# Determination of the biaxial strain in the (100) plane at which BiSbS3 (C2) attains a prescribed minimum direct gap

For BiSbS3 (C2), the biaxial strain in the (100) plane is sought at which the minimum direct gap equals 2.17 eV within a tolerance of 0.01 eV. The calculations are done with HSE06 in VASP 6.6.1. The geometries used here come from a relaxation carried out beforehand with PBE. A run may be performed at each of the settings 0, +1.2, +2.4 and +3.6 %, but at no other setting.

The search begins at 0 %, where the result is 2.26 eV. The first run, at the extreme setting, gave a value that was too high, which leaves only one direction open. The run at +2.4 % comes next and yields 2.17 eV. The target is thus met within the tolerance, and the search concludes after two runs.